**Screening crystals that contain oxygen by density**

The question was which of 12 crystals that contain oxygen reaches a density of 4.0 g/cm³ within 0.1 g/cm³, and we answered it by calculating one candidate at a time with PBEsol in VASP. For each candidate the mean atomic mass was known beforehand, as the table shows.

| candidate | structure | mean atomic mass (u) |
|---|---|---|
| Ti2GeO | Cmmm | 46 |
| CaCuSnO4 | I4mm | 41 |
| SrSn2PbO6 | P-6m2 | 63 |
| Sc2SiGeO7 | Cm | 28 |
| MoO3 | P6/mmm | 36 |
| Ba4SO3 | Cmce | 79 |
| NaSr2AuO4 | P4/mmm | 57 |
| Ba2FeSnO6 | P4/mmm | 55 |
| Ba2NbFeO6 | I4/mmm | 52 |
| Li2Ta3NbAg2O12 | R3 | 53 |
| BaCoO3 | P6_3/mmc | 49 |
| Zn3Pb5O8 | Imm2 | 85 |

Earlier results for crystals that contain oxygen show that those with a higher mean atomic mass mostly have a higher density, which guides the choice among these candidates.

The first candidate is Ba2NbFeO6, whose density comes out as 6.6 g/cm³.

The result exceeds the target, so the next choice was Sc2SiGeO7, with its lower mean atomic mass of 28 u. It gives 3.8 g/cm³.

A straight line through the last two results puts the target at a mean atomic mass of about 30 u. Of the remaining candidates, MoO3 (36 u) comes nearest, and it gives 4.0 g/cm³.

The target, 4.0 g/cm³, is thus matched within the tolerance, and the search ends with this crystal after three runs.